**Effective hole mass across crystals that contain mercury: search for a target value**

Among 9 crystals that contain mercury, I searched for one whose effective hole mass is 0.19 mₑ to within 0.03 mₑ. Each candidate was calculated separately with PBE in VASP.

Earlier calculations provide the band gap for all candidates. I list them here.

\begin{tabular}{lrr}
\hline
candidate & structure & band gap (eV) \\
\hline
In2HgSe4 & I-4 & 0.623 \\
ZnHgC2O6 & R-3 & 1.665 \\
Be3HgO4 & Amm2 & 1.222 \\
Zn7HgSe7S & Pm & 0.632 \\
Mg2Zn3Hg3S8 & P3m1 & 0.431 \\
Cd3HgSe2S2 & Cm & 0.297 \\
Zn6Hg2SeS7 & P3m1 & 0.754 \\
Cu2HgI4 & I-42m & 0.571 \\
Zn3HgS4 & Cm & 1.090 \\
\hline
\end{tabular}

Earlier results for crystals that contain mercury link the two properties: a larger band gap mostly means a larger effective hole mass. I pick the candidate accordingly. My first calculation was for Be3HgO4. It gave 1.08 mₑ. Since the value exceeds the target, I took Mg2Zn3Hg3S8, whose band gap is smaller at 0.431 eV. The result was 0.34 mₑ. To bring the value down, I picked Cd3HgSe2S2, with a smaller band gap (0.297 eV), and got 0.17 mₑ. This is the crystal the search was meant to find, and no further candidates need checking.